Which of 12 crystals that contain phosphorus has a density of 4.85 g/cm³, within 0.09 g/cm³? To find out, we calculate the density with GFN1-xTB in tblite 0.8.0 for one candidate after another.

Each candidate's mean atomic mass is known in advance and appears in the table below.

<table>
<tr><th>candidate</th><th>structure</th><th>mean atomic mass (u)</th></tr>
<tr><td>Al6As5P</td><td>P3m1</td><td>47.3</td></tr>
<tr><td>Ga2In5P7</td><td>R3m</td><td>66.5</td></tr>
<tr><td>B6SbAsP4</td><td>C222</td><td>32.1</td></tr>
<tr><td>Al2AsP</td><td>Pmmn</td><td>40.0</td></tr>
<tr><td>B4As2PN</td><td>P-42m</td><td>29.8</td></tr>
<tr><td>AlGa3As2P2</td><td>Pm</td><td>56.0</td></tr>
<tr><td>Ga4SbAs2P</td><td>Pmm2</td><td>72.7</td></tr>
<tr><td>GaB5PN5</td><td>Cm</td><td>18.7</td></tr>
<tr><td>InB7P8</td><td>P-6m2</td><td>27.4</td></tr>
<tr><td>AlB5P3N3</td><td>P3m1</td><td>18.0</td></tr>
<tr><td>Ga7SbAs7P</td><td>Cm</td><td>72.8</td></tr>
<tr><td>AlGa3As3P</td><td>Cm</td><td>61.5</td></tr>
</table>

For crystals that contain phosphorus, earlier results suggest that a higher mean atomic mass usually comes with a higher density, and the search follows this.

First we calculate Al2AsP, which gives 3.95 g/cm³. Since the value falls short of the target, AlGa3As3P was taken next because of its higher mean atomic mass of 61.5 u. The result is 4.43 g/cm³. The value lies below the target. The next candidate, Ga4SbAs2P, has a higher mean atomic mass of 72.7 u and yields 4.88 g/cm³. This crystal meets the target of 4.85 g/cm³, and the search stops after three runs.